We search for the share of Sr replaced by Ba that brings the density of SrO (rock salt) to 6.0 g/cm³, with a tolerance of 0.1 g/cm³. Each run uses LDA in SIESTA 5.4.2. Only the settings 0, 25, 50, 75 and 100 % are available for runs.

A first run at 100 % returns 6.3 g/cm³. The first result, taken at an end of the range, was too high. This leaves only one direction open. Running with 50 % gives 5.8 g/cm³. A straight line through the last two runs reaches the target at about 70 %. The nearest available setting is 75 %, which gives 6.1 g/cm³. This falls within the tolerance. The search is complete after three runs.

The following table summarizes every run in the order in which it was performed.

| share replaced (%) | density (g/cm³) |
|---|---|
| 100 | 6.3 |
| 50 | 5.8 |
| 75 | 6.1 |